Searching crystals that contain scandium for a target formation energy

Which of 10 crystals that contain scandium has a formation energy of -1.6446 eV/atom, within 0.0500 eV/atom? The formation energy is calculated for one candidate at a time with PET-MAD-S 1.6 in UPET. Each candidate's mean atomic mass is already available, as listed here.

```
candidate          mean atomic mass (u)
ScAlIn2As4 (P3m1)                  75.2
Sc2InN3 (Immm)                     41.1
YSc3AlN5 (Imm2)                    32.1
Sc6AlIn3N10 (Pm)                   39.1
Lu2ScIn9 (P-3m1)                  119.0
ScGaAu (P6_3mc)                   103.9
LuScF6 (P2/m)                      41.7
ScAl3N4 (Pm)                       22.7
Sc2AlBN4 (R3m)                     23.0
YSc3InN5 (Cm)                      40.9
```

Within crystals that contain scandium, earlier results link a higher mean atomic mass to a higher formation energy in most cases. This points the search to the next candidate. The calculation for Sc2AlBN4, the first candidate, gives -1.0407 eV/atom. To lower the result, we choose ScAl3N4, whose mean atomic mass of 22.7 u is lower. The calculation gives -1.6587 eV/atom. Its value matches the target of -1.6446 eV/atom within the tolerance, so this is the crystal the search looked for.